The question here is which strain along [010] under uniaxial stress sets the density of FeCoNiPt (Pmm2) to 12.769 g/cm³, within 0.004 g/cm³, and we answer it with PBEsol calculations in VASP 6.6.1. Only the settings -1.6, -0.8, 0, +0.8 and +1.6 % are open to calculation.

Our first run uses 0 % and returns 12.816 g/cm³. The current result is too high. It is known that stretching a crystal usually lowers its density. The search accordingly steps to +1.6 %, where the value becomes 12.769 g/cm³. The value falls within the tolerance, and the search concludes here.